Selecting films with (11-20) faces by ionisation energy

Goal: find, among 8 films with (11-20) faces, a crystal whose ionisation energy is within 0.070 eV of 5.367 eV. The ionisation energy of each candidate is calculated separately with revPBE+D3(BJ) in VASP 6.6.1. Crystal structures were taken from earlier PBEsol relaxations. The candidates and their band gaps, as obtained in earlier calculations, are as follows.

\begin{tabular}{lrrr}
\hline
candidate & crystal structure & film & band gap (eV) \\
\hline
GaInN2(11-20) & P3m1 & 6.7 Å & 1.0 \\
GaInP2(11-20) & P3m1 & 8.0 Å & 1.7 \\
CaLiGaAs2(11-20) & P3m1 & 8.3 Å & 0.7 \\
Li2AlAuAs2(11-20) & R3m & 8.5 Å & 0.6 \\
Al4SbAsP2(11-20) & R3m & 4.0 Å & 2.0 \\
Ca2BrCl3(11-20) & P-6m2 & 9.4 Å & 4.3 \\
KHgSb(11-20) & P6\_3/mmc & 7.2 Å & 0.3 \\
AlAuTe2(11-20) & R3m & 8.9 Å & 1.4 \\
\hline
\end{tabular}

Within films with (11-20) faces, earlier results link a larger band gap to a higher ionisation energy in most cases. Candidates are chosen with this in mind.

Candidate 1, CaLiGaAs2(11-20), yields 4.021 eV. To bring the value up, Al4SbAsP2(11-20) is chosen for its larger band gap of 2.0 eV. It yields 5.581 eV. Linear estimate from the last two results: a band gap of about 1.8 eV. Nearest remaining candidate: GaInP2(11-20) (1.7 eV). Result: 5.338 eV. This value matches the target of 5.367 eV within the tolerance, so the search ends with this crystal.